This section seeks the strain along [100] under uniaxial stress for which GaIn3Sb3As (Cm) attains a transverse strain of −0.34 %, allowing a deviation of 0.03 %. The transverse strain is calculated with PET-OMat-S using UPET. Runs were possible at -1.5, -0.75, +0.75 and +1.5 % only, and the discussion below is confined to these settings.

At +0.75 %, the initial calculation yields a value of −0.16 %.

At +1.5 %, the calculation gives −0.32 %. This setting was selected because the preceding value was too high and because a crystal that is stretched in one direction usually shrinks across it. As this value is within the tolerance of the target, the search is concluded, having required two runs in total.